We sought the pressure at which the Debye temperature of C (diamond) reaches 2263 K, within 2 K, using PBEsol calculations in Quantum ESPRESSO. Runs are available at 0, 3, 6, 9 and 12 GPa and at no other settings.

Starting at 0 GPa, we obtain 2230 K. Since the first run was made at an extreme setting and the value obtained was too low, the remaining settings all lie on one side. Of these, 3 GPa is the next, and it gives 2242 K. A linear estimate based on the last two points places the target near 8.2 GPa. We therefore ran at 9 GPa, the closest setting available, and obtained 2263 K. With the target of 2263 K now matched within the tolerance, the search ends after three runs.